The search covers 8 crystals that contain chlorine. The target is a band gap of 2.08 eV with a tolerance of 0.07 eV, and each candidate is calculated singly with LDA in PySCF 2.15.1. The crystal structures were relaxed beforehand with PBE+D3(BJ). The mean atomic mass is already known for every candidate. The table below lists it.

```
candidate   structure  mean atomic mass (u)
BiTeCl         P6_3mc                 124.0
Bi2SCl2O        P-4m2                  89.5
ZrHfBr2Cl6         P1                  64.2
Zr2BrN2Cl        Pmm2                  54.3
WPCl            P-6m2                  83.4
ZrBr2Cl2           P2                  64.4
CuCl         P4_2/ncm                  49.5
ZrHfBr6Cl2         P1                  82.0
```

Among crystals that contain chlorine, a higher mean atomic mass mostly goes with a smaller value of the band gap, according to earlier results. The search uses this relation.

1. Zr2BrN2Cl is calculated first. The result is 1.73 eV.
2. This result is too low. A crystal with a lower mean atomic mass is taken next. This is CuCl, with a mean atomic mass of 49.5 u, and it gives 2.05 eV.

This crystal meets the target of 2.08 eV within the tolerance. Two runs were needed in total.